**Which biaxial strain in the (001) plane gives TaAs (I4_1md) the right density**

At which biaxial strain in the (001) plane does TaAs (I4_1md) reach a density of 12.145 g/cm³, within 0.010 g/cm³? We answer that by running PET-OMat-S calculations in UPET 0.3.1. We can only run it at -0.8, 0, +0.8 and +1.6 %, so those are the settings to pick from.

Our first run is at 0 %, and it comes out at 12.045 g/cm³. The value so far is too low, and we know that stretching a crystal usually lowers its density. That points us to -0.8 %, which gives 12.140 g/cm³. That's within the tolerance of the target, so we can stop here.